Which of these 12 crystals that contain sulfur has a formation energy of -0.5593 eV/atom, within 0.0500 eV/atom? We calculate the formation energy one candidate at a time with PBEsol in GPAW. Here is the mean atomic mass of each candidate, which we already know:

| candidate | structure | mean atomic mass (u) |
|---|---|---|
| CoNiS2 | P-3m1 | 45.4 |
| BaSnSO2 | P4/mmm | 64.0 |
| CsLaSn2S6 | P4/mmm | 70.2 |
| VMnS2O2 | Pm | 33.7 |
| CdSn2Pb3S6 | Cmmm | 97.0 |
| Na2S | P6_3/mmc | 26.0 |
| HgSO4 | Pmn2_1 | 49.4 |
| Pb2SeS | P4/nmm | 131.4 |
| ZrS2 | fluorite | 51.8 |
| Cd6Se5S | P31m | 91.8 |
| Hg4Se3S | Cm | 133.9 |
| Mn2TeS | Cm | 67.4 |

Previous calculations on crystals that contain sulfur show a pattern: where the mean atomic mass is higher, the formation energy is mostly higher as well. This steers our choice.

Starting with Hg4Se3S, we get a formation energy of -0.2215 eV/atom.

Too high. Going to a lower mean atomic mass, we tried CdSn2Pb3S6 (97.0 u) and got -0.5092 eV/atom.

The straight line through the last two results reaches the target at a mean atomic mass of about 90.6 u, so Cd6Se5S, with 91.8 u, is next. It comes out at -0.5757 eV/atom.

With that, we have found the crystal we wanted, and no further candidates need checking.